At what biaxial strain in the (001) plane is the density of SiGeSn2O8 (Immm) equal to 6.218 g/cm³, within 0.010 g/cm³? PBEsol calculations in VASP 6.6.1 give the answer. The available settings are -2.25, -1.5, -0.75 and 0 %, and no others can be run.

A run at -0.75 % yields 6.305 g/cm³. So far the result is too high. Because stretching a crystal usually lowers its density, the search moves to 0 %, which gives 6.223 g/cm³. This meets the target of 6.218 g/cm³ within the tolerance, and the search ends after two runs.